The question for K2Ag4S3 (C2/m) is at which share of K replaced by Na its lattice parameter c reaches 11.0860 Å, within 0.0050 Å. We answer it with PET-OMAD-S calculations in UPET. Runs exist for 0, 25, 50, 75 and 100 % and for no other settings, so the question has to be answered on this grid.

We start at 100 % and obtain 11.0734 Å. Since the first run, made at the end of the range, gave a value that was too low, every setting that could raise it lies on the same side. We take 75 % next and find 11.0863 Å. Since this lies within the tolerance, no further runs are needed. In total the search took two runs. Between the runs, an interpolation places the exact value of 11.0860 Å at about 75.6 %.